To find the pressure that brings the lattice parameter a of H2C11OF4 (P-1) to 4.7967 Å within 0.0050 Å, a series of HSE06+D3(BJ) calculations was run in the unnamed plane-wave code. Calculations are, however, available only at 0, 2, 4 and 6 GPa, so the answer must be drawn from these settings alone.

The calculation at 0 GPa returns 4.9015 Å. Because pressure usually shortens the lattice parameters, a value that is too high indicates which side of the range to explore. The next run, at 4 GPa, yields 4.8204 Å. A straight line through the last two runs reaches the target at about 5.2 GPa. The nearest available setting is 6 GPa, which gives 4.7969 Å. The result lies within the tolerance, so no further runs are needed.